Finding the strain along [001] under uniaxial stress that gives HfTiSi4 (Amm2) the density we want

We now use VASP 6.6.1 and PBEsol to find out at what strain along [001] under uniaxial stress the density of HfTiSi4 (Amm2) comes to 6.207 g/cm³, allowing a tolerance of 0.006 g/cm³. Runs are possible at -1, 0, +1 and +2 %, and at no other settings in between or beyond these.

Our first calculation is at 0 %. The result is 6.283 g/cm³.
With the value currently too high, we can use the fact that stretching a crystal usually lowers its density. This points us to +1 %, which gives 6.246 g/cm³.
Using a linear estimate based on the last two runs, the target should lie at about +2.1 %. We try +2 %, the nearest available setting, which gives 6.210 g/cm³.
This lies within the tolerance, so the search is finished after three runs.

For reference, here are all of the runs from this example, in the order we made them.

\begin{tabular}{lr}
\hline
strain (\%) & density (g/cm³) \\
\hline
0 & 6.283 \\
1 & 6.246 \\
2 & 6.210 \\
\hline
\end{tabular}